The aim was to find the biaxial strain in the (010) plane at which the mean nearest-neighbour distance of Cd6TeSe5 (Cm) reached 2.638 Å, within 0.001 Å. This was determined by calculations with Stillinger-Weber in LAMMPS 22 Jul 2025. The calculations were restricted to 0, +0.75, +1.5 and +2.25 %, and no other settings were available.

The search began at 0 %, where the result was 2.629 Å. The current value was too low, and because stretching a crystal usually moves its atoms apart, the search turned to the side this implied. At +1.5 % the result was 2.647 Å. A straight line through the last two results reached the target at about +0.75 %. The nearest available setting was +0.75 %, which gave 2.639 Å. The run at +0.75 % gave 2.639 Å, which met the target of 2.638 Å, so the search concluded after three runs.

The runs described above are listed below in the order in which they were made.

\begin{tabular}{lr}
\hline
strain (\%) & mean nearest-neighbour distance (Å) \\
\hline
0 & 2.629 \\
1.5 & 2.647 \\
0.75 & 2.639 \\
\hline
\end{tabular}